We want to find the strain along [0001] under uniaxial stress at which the transverse strain of Fe8Ni3Pt (P-3m1) comes to −0.29 %, to within 0.04 %, using PBEsol calculations in VASP. The setup allows runs at -1.5, -0.75, +0.75 and +1.5 % only, and nothing in between.

Our first calculation was done at −0.75 %. It gives 0.21 %. Our current value was too high. Physics helps here: a crystal that is stretched in one direction usually shrinks across it. That fixes the side of the next setting, +0.75 %, and the run there gave −0.19 %. The change went the right way but fell short. Moving on to +1.5 % gives −0.37 %. The search ends without a match. The target, −0.29 %, falls between the results for the neighbouring settings +0.75 % and +1.5 %, and both lie outside the tolerance. We report +1.5 %, with −0.37 %, as the closest. A linear interpolation suggests the target would be reached at about +1.17 %.